At which pressure would the change in volume per atom of Nb (bcc) come to −2.976 %, within 0.100 %? This was determined by PBEsol calculations in VASP. Runs were possible only at the following settings: 2, 4, 6 and 8 GPa.

The first run, at 8 GPa, gave −3.910 %. A value that was too low came from the first run, which had used the setting at the end of the range. The search therefore continued with 4 GPa on the only side left, and this run gave −2.037 %.

Following a straight line through the last two points, the target was expected at about 6.0 GPa. The next run, at 6 GPa, gave −2.993 %. The run at 6 GPa gave −2.993 %, which met the target of −2.976 %. The search took three runs.